For GaCuAsCl (I2_12_12_1), we search for the pressure that gives a mean nearest-neighbour distance of 2.347 Å within 0.006 Å. The runs use PBE in the unnamed code. Calculations are available only at 0, 2, 4 and 8 GPa.

The search begins at 0 GPa, with a result of 2.417 Å. Because pressure usually brings the atoms closer together, a result that is too high points to 2 GPa. That setting gives 2.383 Å. Drawing a straight line through the last two results points to about 4.1 GPa. At the nearest setting, 4 GPa, the result is 2.360 Å. The direction is right. The step was not large enough, so we continue to 8 GPa. It gives 2.329 Å. Results for 4 GPa and 8 GPa enclose the target of 2.347 Å. These settings are neighbours, and both miss the tolerance. The best result is 2.360 Å, for 4 GPa. Interpolating linearly gives an estimate of about 5.7 GPa.

The table below lists all runs in the order in which they were made.

```
pressure (GPa)  mean nearest-neighbour distance (Å)
0                                             2.417
2                                             2.383
4                                             2.360
8                                             2.329
```